Suppose we want the in-plane stress of CdTe (zinc blende) to be 0.633 GPa, within 0.200 GPa. At which biaxial strain in the (001) plane does this happen? We find out through calculations with Stillinger-Weber, run in LAMMPS. Only -2.4, -1.2, +1.2 and +2.4 % are available as settings for the runs, and any answer must be chosen from among them.

We begin with a first run at -1.2 %, which gives -0.779 GPa.

With a value that is too low, we can use what physics tells us to pick the next setting. In this case more stretching needs more tensile stress, which points toward +1.2 %, and that setting gives 0.729 GPa. That result is close enough to the target, 0.633 GPa, and the search ends after two runs.